Task: among 12 films that contain gallium, find one with a minimum direct gap of 1.188 eV, within 0.050 eV. The minimum direct gap is calculated one candidate at a time with r2SCAN in VASP 6.6.1.

Known from earlier calculations, the mean nearest-neighbour distance values of the candidates are as follows.

| candidate | crystal structure | film | mean nearest-neighbour distance (Å) |
|---|---|---|---|
| Al4GaAs5(010) | Cm | 8.0 Å | 2.4305 |
| Ga5As2P3(100) | C2 | 4.4 Å | 2.5277 |
| Al2GaInSb4(010) | Cm | 11.0 Å | 2.6753 |
| AlGa2N3(100) | Cmc2_1 | 14.2 Å | 1.8857 |
| Ga5As4P(100) | Imm2 | 6.0 Å | 2.4027 |
| GaAs(110) | zinc blende | 22.0 Å | 2.4440 |
| Al5GaSb6(010) | Cm | 13.2 Å | 2.6624 |
| Ga2SbAs(11-20) | P3m1 | 6.2 Å | 2.4880 |
| GaIn2Sb3(010) | Imm2 | 13.5 Å | 2.7298 |
| GaInP2(11-20) | P3m1 | 6.0 Å | 2.3809 |
| GaTlSe2(100) | I4/mcm | 15.9 Å | 2.6334 |
| AlGa4Sb2As3(11-20) | R3m | 6.2 Å | 2.5051 |

Among films that contain gallium, those with a larger mean nearest-neighbour distance mostly have a smaller minimum direct gap, according to earlier results. The choice follows that.

1. To begin, AlGa2N3(100) was calculated. It gives 2.772 eV.
2. Above target, so Al4GaAs5(010) is chosen for its larger mean nearest-neighbour distance of 2.4305 Å. It yields 1.759 eV.
3. Too high. A crystal with a larger mean nearest-neighbour distance comes next: GaTlSe2(100), at 2.6334 Å. It gives 1.029 eV.
4. Joining the last two results by a straight line points to a mean nearest-neighbour distance of roughly 2.5892 Å. Ga5As2P3(100) lies nearest with 2.5277 Å and yields 0.504 eV.
5. Against the tendency, Ga5As2P3(100) landed further from the target. Clearly mean nearest-neighbour distance alone does not decide. To bring the value up, the next candidate has a smaller mean nearest-neighbour distance: GaAs(110) (2.4440 Å). It returns 1.203 eV.

That matches 1.188 eV within the tolerance, so this is the crystal.